# Finding the biaxial strain in the (111) plane that gives SrH2 (fluorite) a chosen maximum zone-centre phonon frequency without LO shift

The aim is to find the biaxial strain in the (111) plane that brings the maximum zone-centre phonon frequency without LO shift of SrH2 (fluorite) to 835.53 cm⁻¹, to within 1.00 cm⁻¹. Each run is a calculation with PBE in CP2K. Calculations are available only at -2.4, -1.2, 0, +1.2 and +2.4 %.

Starting at 0 %, the result is 844.00 cm⁻¹. The result lies above the target. Since one run cannot show the direction, a second one is made at +1.2 %. It yields 837.72 cm⁻¹. The value came closer but not close enough, so the search continues further, at +2.4 %. It gives 832.52 cm⁻¹. The search ends without a match. Between +1.2 % and +2.4 %, two adjacent settings, the result crosses the target of 835.53 cm⁻¹, although neither comes within the tolerance. Of the two, +1.2 % comes closest with 837.72 cm⁻¹. Interpolating linearly gives a setting of about +1.7 %.